Pressure required for a target mean nearest-neighbour distance in ZrTa2NbN4 (Cmmm)

To find at which pressure the mean nearest-neighbour distance of ZrTa2NbN4 (Cmmm) comes to 2.206 Å, within 0.001 Å, we ran calculations with r2SCAN in VASP 6.6.1. Calculations can be run only at the following settings: 0, 1.5, 3 and 4.5 GPa.

A first run at 0 GPa gives 2.216 Å. With the result too high, the choice of the next setting follows from the fact that pressure usually brings the atoms closer together. Running 1.5 GPa gives 2.213 Å. Drawing a straight line through the last two results gives about 5.0 GPa for the target. The closest setting that can be run is 4.5 GPa. It gives 2.206 Å. The value falls within the tolerance of the target, which completes the search in three runs.